Among 14 crystals that contain oxygen, we search for an effective electron mass of 1.511 mₑ, with a tolerance of 0.040 mₑ. The effective electron mass is calculated for one candidate after another, with HSE06 in the unnamed code. The relaxation of the structures was done beforehand, with r2SCAN.

Below is the band gap of each candidate. These numbers are from earlier calculations.

| candidate | structure | band gap (eV) |
|---|---|---|
| Ba3Ga2O6 | I4/mmm | 2.41 |
| AlIn3O6 | R3 | 3.40 |
| SrMgO2 | Cmcm | 5.19 |
| GaAgO2 | P3m1 | 1.96 |
| BaBiAsO6 | P312 | 3.19 |
| YNbO4 | C2/m | 4.87 |
| ScIn3O6 | R3 | 3.71 |
| La2MgHfO6 | R-3 | 6.28 |
| La2MgSiO6 | R-3 | 5.42 |
| CaBiAsO6 | P312 | 3.26 |
| Ba2Sr2P2O | I4/mmm | 1.28 |
| Sr2Ca2BiSbO | I4mm | 1.41 |
| CuCNO | Cm | 3.94 |
| TiV7O16 | P1 | 1.85 |

Among crystals that contain oxygen, a larger band gap mostly goes with a larger effective electron mass. This is known from earlier results. It guided my choice. For Ba2Sr2P2O, the first candidate, we get 0.282 mₑ. That value is too low. We move to a larger band gap and take La2MgSiO6, whose band gap is 5.42 eV. The result is 0.650 mₑ. The result is below the target. The next candidate should have a larger band gap. We choose La2MgHfO6, at 6.28 eV. It gives 1.523 mₑ. This is within the tolerance of the target. So this is the crystal we were looking for.